For CoRhRu2 (Pmm2), the aim is a maximum atomic spin moment of 1.92 μB within 0.01 μB, reached by varying the biaxial strain in the (001) plane. The runs use r2SCAN in VASP. The crystal structures were relaxed beforehand with PBEsol. Calculations are available only at the settings 0, +1, +2 and +3 %.

The search begins at 0 %, where the result is 1.81 μB. The value from the first run, made at the end of the available range, is too low. The search accordingly moves to the settings that remain on one side, beginning with +2 %, which gives 1.88 μB. The last two runs, joined by a straight line, point to roughly +3.1 %. At +3 %, the closest setting that can be used, the result is 1.92 μB. With 1.92 μB at +3 %, the target of 1.92 μB is reached after three runs.

All runs described above appear in the table below, in the order of their execution.

```
strain (%)  max. spin moment of an atom (μB)
0                                       1.81
2                                       1.88
3                                       1.92
```